Crystals of space group Pmm2: search for a set formation energy

The target was a formation energy of −0.3069 eV/atom, within 0.0500 eV/atom, among 11 crystals of space group Pmm2. Each candidate was calculated separately with PET-OMat-S+D3(BJ) in UPET 0.3.1.

Values of the volume per atom, taken from earlier calculations, were available for all candidates and are listed below.

```
candidate,volume per atom (Å³)
ZnPbTeSe,29.33
YSc2InN4,12.41
Cd4Te2SeS,30.64
CdPbTeSe,37.20
W3MoTe2Se6,21.15
Zn8Te7Se,27.48
Cd4Se3S,27.77
Al5Sb3Te3,30.23
W2Se3S,19.40
YGa2InN4,11.62
Hf2BrN2Cl,20.01
```

Among crystals of space group Pmm2, a larger volume per atom had mostly gone with a higher formation energy in earlier results, and the candidates were chosen accordingly.

Cd4Te2SeS was calculated first and gave −0.4633 eV/atom.

A result that low called for a larger volume per atom. The next candidate, CdPbTeSe, with a volume per atom of 37.20 Å³, gave −0.2989 eV/atom.

After two runs, CdPbTeSe was found to meet the target of −0.3069 eV/atom, with −0.2989 eV/atom.